The target is a volume per atom of 23.496 Å³, with a tolerance of 0.500 Å³. We compute candidates from 10 crystals of space group P4/mmm one after the other, using r2SCAN in GPAW.

The mean atomic mass is already known for every candidate. The table lists it:

```
candidate	mean atomic mass (u)
BaTaNO2	72.9
Al2CoCu	44.1
BaAl2SnO6	40.6
CaPd2As2	80.6
CsZn4Bi2As	110.9
ScTlF4	54.2
HfNbC2	73.9
Sc2CuAu	87.6
ZnRu2Ge	85.0
CoNi3Si8	38.3
```

Earlier results indicate that, among crystals of space group P4/mmm, the volume per atom is mostly larger when the mean atomic mass is higher. We let this guide the search.

The search opens with BaAl2SnO6. Its volume per atom is 10.765 Å³. This is too low, so we take a crystal with a higher mean atomic mass next: Sc2CuAu, whose mean atomic mass is 87.6 u. It gives 18.344 Å³. Since the result is too low, we go to a higher mean atomic mass: CsZn4Bi2As, at 110.9 u, gives 27.378 Å³. We end the search after three runs with no crystal found. Applied to the values obtained, the rule that guides the search requires a mean atomic mass between 87.6 u and 110.9 u. All untried candidates lie outside this window. The closest value is CsZn4Bi2As's, 27.378 Å³.